This page records a search among 11 crystals of space group R3 that contain oxygen for a band gap of 0.724 eV, with a tolerance of 0.100 eV. Each candidate is calculated in turn with PBEsol in VASP 6.6.1.

From previous calculations, the formation energy of each candidate is as follows.

```
candidate   formation energy (eV/atom)
NiSnBi2O6                        −1.28
CsLiBi2O6                        −1.09
ZrZn2SiO6                        −2.42
NaV2HO6                          −2.01
Cd2GeSnO6                        −1.48
GaCuSn2O6                        −1.48
LuScAl2O6                        −3.36
BaSrScNbO6                       −3.25
NaLiZrMoO6                       −2.49
LaScFeBiO6                       −2.43
NaLiVBiO6                        −1.76
```

In earlier work on crystals of space group R3 that contain oxygen, the band gap has generally been smaller where the formation energy is higher, so we pick candidates with that in mind.

The first candidate is LuScAl2O6, and its band gap comes out as 4.812 eV.

The result is too high. Choosing a higher formation energy, we take Cd2GeSnO6, whose formation energy is −1.48 eV/atom, and get 0.827 eV.

Since the value is too high, a crystal with a higher formation energy comes next. That is NiSnBi2O6, at −1.28 eV/atom, and it yields 0.822 eV.

That matches the target of 0.724 eV, and the search stops after three runs.